The aim is to find the pressure at which the volume per atom of Al4Ni2W3 (C222) reaches 14.087 Å³, within 0.030 Å³. Calculations with PBEsol in GPAW are used. Only the settings 0, 2.5, 5 and 7.5 GPa are accessible to the calculations.

The first run, at 2.5 GPa, gives 13.892 Å³.

The current value is too low, and pressure lowers the volume per atom. The search therefore moves to 0 GPa, which yields 14.073 Å³. This satisfies the target within tolerance, and the search ends.